Here the search runs over crystals, not settings: 14 crystals of space group Pmm2, each calculated in turn with EAM in LAMMPS, until one has a Debye temperature of 249.70 K within 7.00 K.

Each candidate's volume per atom is known from earlier calculations and is shown below.

```
candidate   volume per atom (Å³)
CoNi2Pd                    12.15
FeNi6Pt                    11.12
CoNi2Cu                    11.17
CoCu5AgPt                  12.57
Cu2AgPt                    13.60
NiAg3                      15.92
CoNiCu2                    11.42
FeCo2Pd                    12.23
FeCoPt2                    12.88
FeCo2Ni                    11.15
CoCuAg2                    14.59
FeCo2Pt                    11.60
Ag2AuPd                    16.30
FeCo2Ni4Au                 11.77
```

For crystals of space group Pmm2, earlier results suggest that the Debye temperature is mostly lower when the volume per atom is larger. We let this guide the search.

1. Candidate one is FeCo2Pt, and its Debye temperature is 273.60 K.
2. This lies above the target. A crystal with a larger volume per atom comes next, namely FeCo2Pd (12.23 Å³), and the result is 325.34 K.
3. Against the rule of thumb, FeCo2Pd took us away from the target. The volume per atom alone does not decide the result, so the search goes on. Since the value is too high, the next candidate has a larger volume per atom: CoCuAg2 with 14.59 Å³, giving 257.84 K.
4. That is too high, so the next crystal should have a larger volume per atom: NiAg3, with 15.92 Å³. It gives 251.86 K.

That matches 249.70 K closely enough, and we have found our crystal.